We look among 11 crystals that contain aluminium for one whose effective hole mass equals 0.66 mₑ to within 0.04 mₑ. Each candidate in turn receives a GLLB-SC calculation in GPAW 26.7.0. The geometries rest on r2SCAN, with which we relax each crystal before the calculations reported here. For each candidate, the band gap is already known from previous calculations. The table collects these values.

| candidate | structure | band gap (eV) |
|---|---|---|
| Al2AsP | P3m1 | 2.8 |
| Al2GaN3 | C222 | 5.1 |
| Al3InAs2P2 | Pmm2 | 2.1 |
| Al2CdTe4 | I-4 | 2.8 |
| AlGa2P3 | Cm | 2.5 |
| Al2GaN3 | I4/mmm | 4.5 |
| Y2Sc3Al3N8 | Cm | 2.4 |
| Sc3AlN4 | P-43m | 4.6 |
| AlGaIn2AsP3 | Amm2 | 1.5 |
| YAl3O6 | R3 | 8.6 |
| AlP | zinc blende | 2.8 |

Earlier results for crystals that contain aluminium show that those with a larger band gap mostly have a larger effective hole mass. This guides the choice of candidates.

1. A first calculation, for YAl3O6, returns 1.29 mₑ.
2. Too high a value calls for a smaller band gap. With 5.1 eV, Al2GaN3 (C222) fits, and its calculation yields 0.65 mₑ.

With this crystal the search reaches its goal. It takes two runs in all.